### Which of the crystals of space group Pmm2 reaches a given density

Which of 11 crystals of space group Pmm2 has a density of 4.301 g/cm³, within 0.200 g/cm³? We calculate the density with r2SCAN+D3(BJ) in VASP 6.6.1, one candidate after another. The mean atomic mass of each candidate is already known and appears in the following table.

```
candidate   mean atomic mass (u)
VReMo2S8                   57.13
AlBP2                      24.93
TaW2MoS8                   75.09
NbReMo2S8                  60.62
MgSnO2                     43.75
AlGaIn2As4                 78.25
AlB7P8                     21.90
AlB3SbN3                   27.90
GaB7P8                     24.57
SiGeSb2Cl2                 69.19
TaNbW2S8                   74.83
```

Earlier results establish a rule that holds for crystals of space group Pmm2: the mean atomic mass and the density mostly rise together. This rule steers the search. We begin with GaB7P8, which gives 2.379 g/cm³. To bring the result up, we take a crystal with a higher mean atomic mass, namely MgSnO2 at 43.75 u. Its result is 4.416 g/cm³. This crystal is the one the search looks for, so it ends here.